## Tuning the minimum direct gap of Sb2Te3 (single layer) by biaxial strain in its plane

We seek the biaxial strain in its plane that brings the minimum direct gap of Sb2Te3 (single layer) to 1.023 eV. The tolerance is 0.009 eV. Calculations use PBE in VASP 6.6.1. Calculations are available only at -3, -1.5, 0 and +1.5 %.

The first run, at 0 %, gives 0.866 eV. Too low so far. With one run, the way is unclear. We test +1.5 %, which gives 0.849 eV. The direction was wrong. So we turn back and run at −1.5 %. It gives 0.965 eV. A straight line through the last two points meets the target near −3.0 %. We take −3 %, the nearest setting, which gives 1.020 eV. The target is reached within the tolerance. In total, four runs were made.